The task is to find which of 10 films with (100) faces has an ionisation energy of 5.93 eV, within 0.10 eV. We calculate the ionisation energy for one candidate at a time with HSEsol in VASP. We did not relax the structures with the same method. They had already been relaxed with PBEsol. The table below lists the band gap of each candidate, taken from earlier calculations.

| candidate | crystal structure | film | band gap (eV) |
|---|---|---|---|
| Al2AsP(100) | Pmn2_1 | 5.9 Å | 0.9 |
| Mg2Si2SeO5(100) | – | 12 Å, Se at the surface | 1.8 |
| TiGeO4(100) | Pmn2_1 | 5.8 Å | 4.6 |
| HgCdTe2(100) | Pmn2_1 | 4.6 Å | 2.6 |
| Ca2ZrGeB2P2(100) | – | 8 Å, Zr at the surface | 0.4 |
| HfO2(100) | – | 7 Å, O at the surface | 5.3 |
| In4AsPN2(100) | – | 8 Å, As at the surface | 1.6 |
| Sr2Zn2BiAsF2(100) | – | 8 Å, Bi at the surface | 0.7 |
| AlPS4(100) | I-4 | 5.5 Å | 4.0 |
| GaInAs2(100) | Pmn2_1 | 4.2 Å | 2.2 |

We can use a trend from earlier results here. For films with (100) faces, those with a larger band gap mostly also have a higher ionisation energy.

1. Our first candidate, GaInAs2(100), gives an ionisation energy of 5.65 eV.
2. Since the result is too low, the next candidate should have a larger band gap. We take HgCdTe2(100) (2.6 eV) and get 5.89 eV.

That matches the target within the tolerance, and the search ends with this crystal.